## Screening crystals of four elements for a target formation energy

Aim: find among 12 crystals of four elements one whose formation energy is -0.44 eV/atom, within 0.10 eV/atom. Candidates are run one by one with PBEsol+D3(BJ)-ATM in the unnamed code. Earlier calculations give the following values of volume per atom for the candidates.

| candidate | structure | volume per atom (Å³) |
|---|---|---|
| KLaHf2O6 | P4/mmm | 13.49 |
| Ga2In2SbP3 | Cmm2 | 24.03 |
| AlGaIn2S6 | P-6m2 | 20.19 |
| TiPtSe3S | P3m1 | 19.10 |
| AlGaIn2Se6 | P-6m2 | 23.63 |
| WMoSe2S2 | P-6m2 | 17.67 |
| Ga3InSbP3 | R3m | 22.74 |
| GaIn3SbP3 | R3m | 25.37 |
| VPtSe3S | P3m1 | 18.45 |
| Al4GaAs4P | R3m | 21.78 |
| AlGaIn2O6 | P-6m2 | 11.10 |
| Sr2NbRuO6 | I4/m | 12.15 |

Among crystals of four elements, a larger volume per atom has mostly gone with a higher formation energy in earlier results. The search uses this as a guide.

Starting with GaIn3SbP3: -0.11 eV/atom.

Above target, hence a candidate with a smaller volume per atom: AlGaIn2Se6, with 23.63 Å³, giving -0.44 eV/atom.

This crystal is the one sought, and the search ends.